The question here is at which strain along a shortest lattice vector under uniaxial stress the density of states near the Fermi level of TiMoTe4 (single layer) reaches 0.72 states/eV per atom, within 0.01 states/eV per atom. Calculations with rev-vdW-DF2 in CP2K are used to answer it. The calculations were performed on crystal structures previously relaxed with PBEsol. Only the settings -2, -1, 0, +1 and +2 % can be used for the calculations.

The search begins at 0 %. The result is 0.67 states/eV per atom. The value is below the target. With only one run it is not yet clear which direction raises it, so the next run is at -2 %, which gives 0.62 states/eV per atom. From the last two runs, a linear estimate places the target near +2.0 %. The run at +2 %, the nearest available setting, gives 0.75 states/eV per atom. The straight line through the last two points crosses the target at about +1.1 %. Running at +1 %, the closest available setting, gives 0.72 states/eV per atom. The value falls within the tolerance of the target, which completes the search in four runs.